The question here is at which biaxial strain in the (111) plane the density of Sn (diamond) reaches 5.63 g/cm³, within 0.01 g/cm³, and calculations with PBEsol in ABINIT 10.8.3 are used to answer it. The search is confined to the settings -1.2, 0, +1.2 and +2.4 %, since these are the only ones at which a run can be made.

The first run, at +2.4 %, gives 5.46 g/cm³. It is known that stretching a crystal usually lowers its density. With the current value too low, this fixes the side on which the search must continue, and the run with +1.2 % returned 5.55 g/cm³.

Drawing a straight line through the last two points, one expects the target near +0.1 %. The run at 0 %, the nearest setting to this, yields 5.63 g/cm³. This meets the target 5.63 g/cm³ within the tolerance, which concludes the search after three runs.

The runs described above are collected in the following table in the order in which they were carried out.

| strain (%) | density (g/cm³) |
|---|---|
| 2.4 | 5.46 |
| 1.2 | 5.55 |
| 0 | 5.63 |